Which of 15 crystals that contain vanadium has a maximum zone-centre phonon frequency without LO shift of 650.97 cm⁻¹, within 20.00 cm⁻¹? We calculate the maximum zone-centre phonon frequency without LO shift for one candidate at a time with r2SCAN in VASP 6.6.1.

Below, each candidate appears with its known mean atomic mass.

| candidate | structure | mean atomic mass (u) |
|---|---|---|
| V3Mo | Fm-3m | 62 |
| V2C | CdI2 type | 38 |
| VPb2O4 | I4/mmm | 76 |
| TiVCN | P4/mmm | 31 |
| TaVC2 | P4/mmm | 64 |
| V2CN | P4/mmm | 32 |
| V2Ga | I4/mmm | 57 |
| VSe | WC type | 65 |
| VCr | CsCl type | 51 |
| VMo | CsCl type | 73 |
| VMoN2 | P-3m1 | 44 |
| V2N | CdI2 type | 39 |
| V3Pb | Pm-3n | 90 |
| V3Si | Pm-3n | 45 |
| VH2 | fluorite | 18 |

The search draws on earlier results for crystals that contain vanadium, which show that a higher mean atomic mass mostly comes with a lower maximum zone-centre phonon frequency without LO shift. For the first candidate, V3Si, the calculation yields a maximum zone-centre phonon frequency without LO shift of 349.68 cm⁻¹. Since the value is too low, the next choice is TiVCN, with a lower mean atomic mass of 31 u. The calculation returns 642.82 cm⁻¹. This crystal matches the target of 650.97 cm⁻¹, so no further candidate is needed.